For NbIBrO (single layer), the film height should reach 4.635 Å, give or take 0.006 Å. The setting varied is the biaxial strain in its plane, and each run uses PBE in Quantum ESPRESSO. Runs are available only at the following settings: -1.5, 0, +1.5 and +3 %.

Starting at 0 %, the calculation gives 4.601 Å. Too low so far. To find out which way to move, a second run is done at −1.5 %, with a result of 4.638 Å.

This result is close enough to the target of 4.635 Å, and the search stops after two runs. By interpolation between the runs, 4.635 Å exactly corresponds to about −1.38 %.